At which biaxial strain in the (0001) plane does W3MoSe8 (P-6m2) reach a strain normal to the plane of 0.41 %, within 0.04 %? Runs with PBE+D3(BJ) in GPAW answer this. The grid of settings is fixed at -1, -0.5, +0.5 and +1 %, so every run has to use one of these.

Run 1: +1 %, result -0.39 %. As a crystal that is stretched in a plane usually gets thinner across it, a value that is too low calls for a step toward -0.5 %. That run gives 0.20 %. A straight line through the last two runs reaches the target near -1.03 %. Nearest available setting -1 % gives 0.40 %. The target is met within tolerance after three runs. No further runs.